Task: find the strain along the line at right angles to a shortest lattice vector under uniaxial stress at which the ionisation energy of InS (single layer) reaches 6.30 eV, within 0.01 eV. Each run calculates the ionisation energy with PBEsol in VASP 6.6.1. Only the settings 0, +0.8, +1.6 and +3.2 % are available for runs.

A first run at +1.6 % yields 6.35 eV. To find the direction from a result that is too high, a second run is made at +0.8 %, giving 6.38 eV.

The linear estimate from the last two runs is about +2.93 %. The next run uses the nearest available setting, +3.2 %, and gives 6.30 eV. The result lies within the tolerance of the target, and the search stops after three runs.

The following table gives every run in order of execution.

| strain (%) | ionisation energy (eV) |
|---|---|
| 1.6 | 6.35 |
| 0.8 | 6.38 |
| 3.2 | 6.30 |